A crystal with a wanted formation energy among crystals of space group P3m1 that contain carbon

Suppose a formation energy of 0.79 eV/atom is required, within 0.02 eV/atom. Which of 13 crystals of space group P3m1 that contain carbon provides it? We calculate candidates one at a time, using VASP with rev-vdW-DF2.

The table gives the known mean atomic mass of the candidates.

```
candidate	mean atomic mass (u)
VGeSnC	63.6
TaSiC2	58.3
Ta4Ge3Sn4C5	92.3
Si4GeC3	27.6
NbSi5Ge3C3	40.6
NbSi3SnC3	41.5
GePbCO	77.0
VSi3C4	22.9
SiPb3C2	112.3
VSnPbC	97.2
Si2Pb3C3	89.2
Ge2Te5SeC	97.1
SiSn3C2	68.0
```

To guide the choice, we use a trend from earlier results for crystals of space group P3m1 that contain carbon: those with a higher mean atomic mass mostly have a higher formation energy. Starting with NbSi3SnC3, the calculation gives a formation energy of 0.07 eV/atom. As the value falls short of the target, the next candidate should have a higher mean atomic mass. This is SiPb3C2, at 112.3 u, which gives 0.79 eV/atom. With this crystal the search ends after two runs.